Which of 12 crystals of three elements has a Young's modulus of 110.21 GPa, to within 10.00 GPa? To find out, the Young's modulus is calculated for one candidate at a time with PET-MAD-S 1.6 in UPET.

Previous calculations supply the volume per atom of all the candidates, gathered in the table below.

```
candidate         volume per atom (Å³)
AlGa5N6 (Cm)                     11.21
LiBF4 (P-43m)                     9.78
HfNb3N4 (C2/m)                   11.17
In2TeS (Cm)                      29.06
Sc2AlRu3 (P-3m1)                 15.34
Cd6TeS5 (C2)                     26.80
Y3ScP4 (Pm-3m)                   22.05
CuPd2Bi (P-6m2)                  19.07
V3WP4 (P-3m1)                    13.55
GeSn6C5 (R3)                     17.80
Sc5AlN6 (C2/m)                   10.80
RbTe2Se6 (R-3m)                  34.89
```

Among crystals of three elements, a larger volume per atom has usually gone together with a lower Young's modulus. That pattern steers the search.

The search opens with AlGa5N6, and the result is 283.72 GPa. Since the value is above the target, a crystal with a larger volume per atom comes next. Y3ScP4, whose volume per atom is 22.05 Å³, yields 147.16 GPa. From the last two results, the linear estimate is a volume per atom of about 24.98 Å³. Cd6TeS5 comes nearest among those not yet tried, with 26.80 Å³, and gives 40.91 GPa. That brings the search to a close, empty-handed. Both the rule used to pick candidates and the results in hand indicate that the crystal sought would have a volume per atom in the range from 22.05 Å³ to 26.80 Å³. There is, though, no candidate yet to be tried within that range. Across all three runs, the nearest figure was 147.16 GPa, for Y3ScP4.